For YGaN2 (P3m1), the Debye temperature depends on biaxial strain in the (11-20) plane. Which value gives 356 K, within 1 K? PBEsol calculations in Quantum ESPRESSO 7.5 decide. Each run must use one of the listed settings. These are -2.25, -1.5, -0.75 and 0 %.

Run one is at 0 %. It yields 364 K.

At the end of the range, the first run gave a value that is too high. That leaves settings on one side only. Next is −0.75 %, which gives 362 K.

Still short of the target. Going further, to −2.25 %, gives 356 K.

The result matches 356 K within the tolerance. We stop here.